This page records a search for the shear strain between [001] and [110] that gives Mn2ZnAu (P4/mmm) a mean nearest-neighbour distance of 2.6297 Å, within 0.0030 Å. All runs were made with PBEsol in VASP. Runs may be carried out at 0, +1.12, +2.25 and +3.38 %, and at no other settings.

First, +3.38 % is tried. This gives 2.6090 Å.

Too low a value was returned by the first run, made at an extreme setting. This left settings on a single side, of which +2.25 % was taken next. It gave 2.6237 Å.

The search is continued in the same direction, to +1.12 %. This gives 2.6384 Å.

The target of 2.6297 Å could not be met within the tolerance. It lies between the results for +1.12 % and +2.25 %, two neighbouring settings, of which +2.25 % comes closer with 2.6237 Å. Interpolating linearly between the two results, 2.6297 Å is reached at about +1.8 %.

The runs are summarised below in the order in which they were made.

| strain (%) | mean nearest-neighbour distance (Å) |
|---|---|
| 3.38 | 2.6090 |
| 2.25 | 2.6237 |
| 1.12 | 2.6384 |